## Identifying a crystal with a prescribed formation energy among crystals that contain cobalt

This section searches 11 crystals that contain cobalt for one whose formation energy equals 0.0885 eV/atom, allowing a deviation of 0.0200 eV/atom. Each candidate is calculated separately in GPAW with PBE.

The mean nearest-neighbour distance of each candidate is known from earlier calculations and is listed in the following table.

| candidate | mean nearest-neighbour distance (Å) |
|---|---|
| CoCu2Ru (Heusler) | 2.531 |
| ScCo6Ge6 (P6/mmm) | 2.456 |
| CoPtSi4 (P4/mmm) | 2.369 |
| HfCoRh2Ir3As4 (Pm) | 2.458 |
| MnCo2Ni (I4/mmm) | 2.498 |
| YCo6Ge6 (P6/mmm) | 2.468 |
| Co6NiPtSi8 (R3) | 2.336 |
| CoPdRu2Si8 (P4mm) | 2.407 |
| LuCo3B2 (P6/mmm) | 2.208 |
| LaCo2BO6 (R32) | 1.740 |
| TaNbCo4 (F-43m) | 2.515 |

In selecting candidates, use is made of the observation, based on earlier results for crystals that contain cobalt, that a larger mean nearest-neighbour distance is mostly associated with a higher formation energy.

As the first candidate, CoPtSi4 is calculated, yielding a formation energy of -0.4433 eV/atom. To raise the result, a candidate with a larger mean nearest-neighbour distance is selected, namely CoCu2Ru (2.531 Å). It yields 0.3899 eV/atom. Drawing a straight line through the two most recent results, the target corresponds to a mean nearest-neighbour distance of roughly 2.472 Å. Among the candidates left, YCo6Ge6, with 2.468 Å, lies closest, and its calculation gives -0.3384 eV/atom. Linear estimation from the two latest results indicates a mean nearest-neighbour distance of about 2.505 Å. Of those remaining, MnCo2Ni (2.498 Å) is the nearest, and it gives 0.0747 eV/atom. As this value is within the tolerance of the target, the search is concluded, and this crystal is the one sought.